### Screening crystals of three elements for a target bulk modulus

The aim is to find, among 9 crystals of three elements, one with a bulk modulus of 90.98 GPa, within 3.00 GPa. We calculate the bulk modulus for one candidate at a time with PBE+D3(BJ) in CP2K 2026.2. Earlier calculations have already provided the formation energy for all candidates. They are:

\begin{tabular}{lrr}
\hline
candidate & structure & formation energy (eV/atom) \\
\hline
AlInBi2 & P3m1 & 0.13 \\
GaCuI4 & P2/m & -0.60 \\
SiGeO4 & C222\_1 & -2.10 \\
GaCuBr4 & P2/m & -0.81 \\
MgAl2As2 & R-3m & -0.31 \\
ZnSnN2 & R3m & 0.10 \\
Al4Sb3As & P-43m & -0.14 \\
GaInSb2 & P3m1 & -0.05 \\
GeSn4C3 & P-43m & 0.85 \\
\hline
\end{tabular}

Among crystals of three elements, a higher formation energy has mostly gone with a higher bulk modulus in earlier results, and the search uses that as a guide. A first calculation for Al4Sb3As gives a bulk modulus of 57.28 GPa. The result is below the target, so the next candidate should have a higher formation energy. GeSn4C3, with 0.85 eV/atom, comes out at 89.37 GPa. This crystal is the one we were after, and the search ends.